It is to be found which of 13 crystals of three elements reaches a minimum direct gap of 3.48 eV to within 0.10 eV. For this, AM05 calculations in SIESTA are run on one candidate at a time. Before the values were calculated, the structures were relaxed with PBEsol. Each candidate is listed below with its mean atomic mass, which was known beforehand.

| candidate | mean atomic mass (u) |
|---|---|
| Y2GaN3 (P3m1) | 48.3 |
| Zn7CdO8 (Amm2) | 43.6 |
| ZrHf3Se8 (Amm2) | 104.9 |
| Cd3Te2Se (I-4m2) | 111.9 |
| Pb2TeSe (R-3m) | 155.2 |
| YAlO3 (cubic perovskite) | 32.8 |
| SrZrO3 (Imma) | 45.4 |
| GaAl3N4 (P3m1) | 25.8 |
| SnSiO4 (P2) | 35.1 |
| MgZn3O4 (P3m1) | 35.6 |
| Zn2TeSe (R3m) | 84.3 |
| GaAlAs2 (P3m1) | 61.6 |
| ScTaO4 (P2/c) | 48.3 |

In choosing candidates, use is made of earlier results for crystals of three elements, in which a smaller minimum direct gap was mostly found where the mean atomic mass was higher.

A first calculation was made for MgZn3O4, giving 1.29 eV.

Since the result was too low, YAlO3 was chosen next for its lower mean atomic mass of 32.8 u. A value of 3.43 eV was obtained.

Since this crystal meets the target, it is taken as the result of the search, which required two runs.